# Finding a target maximum atomic spin moment among crystals that contain platinum

We calculate the maximum atomic spin moment of 10 crystals that contain platinum one by one with LDA (VWN) in FLEUR until one lands within 0.100 μB of 0.829 μB. The crystal structures come from an earlier relaxation with PBE.

The table below lists the density of states near the Fermi level of each candidate from earlier calculations.

```
candidate    structure  DOS within 0.2 eV of the Fermi level (states/eV per atom)
VPt3        Cu3Au type                                                        1.1
NiPt              R-3m                                                        1.6
MnNi2Pt           P2/m                                                        1.0
NiPt                P2                                                        1.7
FeNi6Pt           Pmm2                                                        1.3
Fe5Pt             Cmmm                                                        0.7
Fe3Ni2Pt        P4/mmm                                                        0.7
Ni3Pt       Cu3Au type                                                        1.8
MnCoPdPt          Pmmm                                                        1.3
Co2Cu4PdPt        P4mm                                                        0.8
```

For crystals that contain platinum, earlier results link a higher density of states near the Fermi level to a smaller maximum atomic spin moment in most cases, and the search follows this trend.

We start with VPt3, which gives 1.319 μB.

That is too high, so the next candidate has a higher density of states near the Fermi level: FeNi6Pt, at 1.3 states/eV per atom. It gives 2.891 μB.

Against expectation, FeNi6Pt shifts the result away from the target. We conclude that density of states near the Fermi level alone does not control it and continue. To bring the value down, we pick a crystal with a higher density of states near the Fermi level, Ni3Pt at 1.8 states/eV per atom. It gives 0.690 μB.

Fitting a straight line to the last two points gives a density of states near the Fermi level of roughly 1.8 states/eV per atom. Of the remaining crystals, NiPt (P2) comes closest at 1.7 states/eV per atom. It yields 0.794 μB.

This crystal satisfies the target of 0.829 μB within the tolerance, and the search closes after four runs.